CuSe (P4/nmm): search over biaxial strain in the (001) plane for a target minimum optical phonon frequency

I want to find the biaxial strain in the (001) plane at which the minimum optical phonon frequency of CuSe (P4/nmm) reaches 103.78 cm⁻¹, within 0.70 cm⁻¹, using LDA calculations in CP2K. I can only run the calculations at 0, +0.8, +1.6 and +2.4 %.

At 0 % the result is 107.86 cm⁻¹. My starting point was already at the end of the range, and the result there was too high. That leaves only one direction to go, so the next run was +0.8 %, which gave 103.62 cm⁻¹. This is within tolerance, so the search ends after two runs. Exactly 103.78 cm⁻¹ would come at about +0.770 %, interpolating between runs.